Calculations with SevenNet-l3i5, carried out in SevenNet, are used to find the strain along [0001] under uniaxial stress at which ZnS (P6_3mc) has a volume per atom of 20.37 Å³, to within 0.02 Å³. At settings other than -1, 0, +1 and +2 %, no runs could be done.

The first run, at 0 %, gives 20.26 Å³. The current result is too low, and stretching a crystal usually gives it more volume. This fixes the side on which the next setting is chosen. At +1 % the calculation gives 20.36 Å³. With this value the tolerance is met, and the search is complete.